# Tuning the surface energy of InAs (zinc blende) by thickness of a film with (110) faces

The aim was to find the thickness of a film with (110) faces at which InAs (zinc blende) has a surface energy of 0.560 J/m², to within 0.001 J/m², using PBEsol calculations in GPAW. The available runs are restricted to 4.3, 8.6, 12.9 and 17.2 Å, and intermediate settings were not computed.

A first calculation at 12.9 Å yields 0.557 J/m².

This is too low, and since one run does not show which way to go, we made a second run at 4.3 Å, which gives 0.465 J/m².

Moving the wrong way, the result called for a run on the other side, at 17.2 Å, which yields 0.560 J/m².

The result falls within the tolerance, so no further runs are needed. In total the search took three runs.

A complete list of these runs, in the order in which they were made, is given in the table that follows.

```
thickness (Å)  surface energy (J/m²)
12.9                           0.557
4.3                            0.465
17.2                           0.560
```